# Locating the strain along [0001] under uniaxial stress at which ScAlGaInO6 (R3) reaches a target band gap

Calculations with AM05 in SIESTA determine at which strain along [0001] under uniaxial stress the band gap of ScAlGaInO6 (R3) comes to 3.04 eV within 0.01 eV. All calculations use structures that we first relax with PBEsol. The available settings are limited to -0.75, 0, +0.75 and +1.5 %.

The search begins at 0 %, which gives 3.07 eV. Since one run alone does not reveal the direction and the value is too high, we try +0.75 % next and obtain 3.04 eV. This value is within the tolerance, which ends the search.